WMoN2 (Pmm2): finding the biaxial strain in the (001) plane that gives the wanted volume per atom

The question here is which biaxial strain in the (001) plane brings the volume per atom of WMoN2 (Pmm2) to 10.43 Å³, within 0.02 Å³. I ran PBEsol in VASP 6.6.1 to find it. The available runs cover 0, +1, +2 and +3 % and nothing in between.

I start at +2 % and get 10.29 Å³.

At this point the value was too low, and it is known that stretching a crystal usually gives it more volume. Following that, I tried +3 %, which gave 10.43 Å³. That is close enough, so no further runs were needed.